Target: an ionisation energy of 5.176 eV ± 0.040 eV for HfSeS (single layer). The setting varied is share of Se replaced by Te, and each run is a PBE calculation in GPAW 26.7.0. The crystal structures had been relaxed beforehand with PBEsol, not with the method used for these calculations. The available settings are limited to 0, 33.3, 50, 83.3 and 100 %.

Starting at 50 %, the value obtained is 5.396 eV. Being too high, the first result leaves the direction open. A second run at 33.3 % returns 5.504 eV. A straight line through the last two runs reaches the target at about 84 %. The nearest available setting is 83.3 %, which gives 5.173 eV. This is within the tolerance of the target, so the search ends here.